**Crystals of two elements: selecting by effective hole mass**

Search among 14 crystals of two elements for an effective hole mass of 0.993 mₑ, within 0.080 mₑ. Each effective hole mass is calculated separately, with PBE in Quantum ESPRESSO 7.5. Below is the band gap for each candidate, taken from earlier calculations.

```
candidate           band gap (eV)
Si3Sn (P3)                  0.335
BiF3 (ReO3 type)            3.135
Si5Sn (I-4m2)               0.298
RbO (Immm)                  1.795
PbS (rock salt)             0.492
MgTe (zinc blende)          2.329
Si9Sn (I-4)                 0.622
MgO (wurtzite)              3.417
BaO (rock salt)             2.138
BP (zinc blende)            1.256
Rh2O3 (R-3c)                0.553
ZnS (zinc blende)           2.009
BeSe (zinc blende)          2.670
CuI (zinc blende)           1.095
```

Among crystals of two elements, earlier results link the two properties. When the band gap is larger, the effective hole mass is mostly larger. The choice follows this.

The search begins with ZnS, whose effective hole mass is 0.365 mₑ. Since the result is too low, the next candidate has a larger band gap. This is BiF3, with 3.135 eV. Its result: 0.285 mₑ. With BiF3 the result got worse, not better. So the band gap is not the whole story. The search continues. Since the result is too low, the next candidate has a larger band gap. This is MgO, with 3.417 eV. Its result: 1.023 mₑ. The tolerance is met, so this is the crystal we wanted.